Screening crystals of space group Cm for a prescribed maximum zone-centre phonon frequency without LO shift

To identify which of 12 crystals of space group Cm has a maximum zone-centre phonon frequency without LO shift of 323 cm⁻¹ within 20 cm⁻¹, we compute the maximum zone-centre phonon frequency without LO shift of individual candidates sequentially with SevenNet-l3i5 in SevenNet 0.13.0. For each candidate, the bulk modulus has been determined in earlier calculations. These values are collected below.

| candidate | bulk modulus (GPa) |
|---|---|
| CaZn4CdO6 | 107.7 |
| Ni3AgSn2Sb | 92.5 |
| CrW2MoN4 | 320.5 |
| TiW3Si5 | 207.8 |
| AlGa5AsN5 | 132.2 |
| Zn4CdCuO6 | 115.4 |
| Hf3Nb4C3N4 | 256.3 |
| TaNb2CN2 | 293.7 |
| Hg4TeSeS2 | 39.6 |
| Bi3Sb5 | 38.7 |
| Zr2Si2SO7 | 105.3 |
| AlGaIn3P5 | 60.9 |

As earlier results for crystals of space group Cm show, candidates whose bulk modulus is higher usually have a maximum zone-centre phonon frequency without LO shift that is higher as well. The search is steered by this trend. Calculation of the maximum zone-centre phonon frequency without LO shift of TaNb2CN2, the first candidate, gives 613 cm⁻¹. This result is too high, so a crystal with a lower bulk modulus is chosen next: AlGa5AsN5, with a bulk modulus of 132.2 GPa. It gives 613 cm⁻¹. The value lies above the target. The next candidate, Bi3Sb5, has a lower bulk modulus of 38.7 GPa and gives 142 cm⁻¹. A straight line through the last two results places the target at a bulk modulus of about 74.6 GPa. Among the remaining candidates, AlGaIn3P5 (60.9 GPa) comes closest and gives 404 cm⁻¹. A linear estimate from the two most recent results suggests a bulk modulus of approximately 54.0 GPa. The nearest remaining candidate is Hg4TeSeS2, with 39.6 GPa, which yields 225 cm⁻¹. Based on the results obtained so far and the rule guiding the search, the desired crystal would be expected to have a bulk modulus between 39.6 GPa and 60.9 GPa. None of the remaining candidates falls within this interval, so the search concludes without a match after five runs. The closest result was that of AlGaIn3P5, at 404 cm⁻¹.